Screening crystals of space group Pmm2 by effective electron mass

The question is which of 12 crystals of space group Pmm2 has an effective electron mass of 0.364 mₑ, to within 0.020 mₑ. The effective electron mass is calculated for one candidate at a time with VASP 6.6.1 at the PBEsol level. From earlier work, the band gap is available for each of the candidates, and is collected in the following table.

```json
[
  {"candidate": "YSc2InN4", "band gap (eV)": 0.656},
  {"candidate": "LiHf2InO6", "band gap (eV)": 2.158},
  {"candidate": "Al6Sb3As2P", "band gap (eV)": 0.379},
  {"candidate": "AlGa3SbAs3", "band gap (eV)": 0.326},
  {"candidate": "Mg2Zn2Te3S", "band gap (eV)": 1.062},
  {"candidate": "NbPb2BiO6", "band gap (eV)": 1.378},
  {"candidate": "MgZn5Se6", "band gap (eV)": 1.389},
  {"candidate": "RbYSeO", "band gap (eV)": 0.758},
  {"candidate": "Al2In2Sb3As", "band gap (eV)": 0.324},
  {"candidate": "Ga5BAs6", "band gap (eV)": 0.513},
  {"candidate": "Ba2TaBiO6", "band gap (eV)": 1.848},
  {"candidate": "TiPbSO2", "band gap (eV)": 0.541}
]
```

In earlier results for crystals of space group Pmm2, the band gaps and effective electron masses have mostly risen together, a larger band gap usually meaning a larger effective electron mass. The selection follows this pattern.

We begin with YSc2InN4, which gives 0.255 mₑ.

Being too low, the result points towards a larger band gap. The choice falls on RbYSeO (0.758 eV), which gives 0.378 mₑ.

This crystal therefore meets the requirement, and the search is complete.